At which biaxial strain in its plane does the mean nearest-neighbour distance of ZrHfTaS6 (single layer) come to 2.503 Å, within 0.001 Å? This is found out here by a series of calculations with AM05, carried out in SIESTA. The choice of settings is limited, since a run can be set up only at -1.2, 0, +1.2 and +2.4 %.

A value of 2.489 Å is found in the first run, which is made at 0 %.
A value that is too low has been obtained. As stretching a crystal usually moves its atoms apart, the next run is made at +2.4 %. This run yields 2.503 Å.
The difference from the target, 2.503 Å, is now within the tolerance, so the search can be ended.